At which biaxial strain in the (11-20) plane does the Fermi velocity of Ru (hcp) reach 6.921 ×10⁵ m/s, within 0.010 ×10⁵ m/s? Calculations with r2SCAN in VASP 6.6.1 answer this. We are restricted to the settings -3.6, -2.4, -1.2 and 0 %, since these are the only ones for which calculations can be run.

At -3.6 %, the starting point, the result is 6.953 ×10⁵ m/s.

The first run used a setting at one end of the available range, and its value came out too high. Only the settings on one side of it therefore remain, and the next is -2.4 %, which gives 6.926 ×10⁵ m/s. The result meets the target of 6.921 ×10⁵ m/s within the tolerance, which ends the search after two runs.